This problem asks for the strain along [0001] under uniaxial stress that brings the density of Ta2Mo2CN3 (P3m1) to 11.872 g/cm³, within 0.006 g/cm³. Each run is an r2SCAN calculation in VASP. Only the settings -1, -0.5, 0, +0.5 and +1 % are available for the runs.

The initial calculation at 0 % yields 11.934 g/cm³.

It is known that stretching a crystal usually lowers its density. As the value so far is too high, the next setting lies on the side this indicates, and the run at +1 % gives 11.873 g/cm³.

This is within the tolerance, and the search ends here.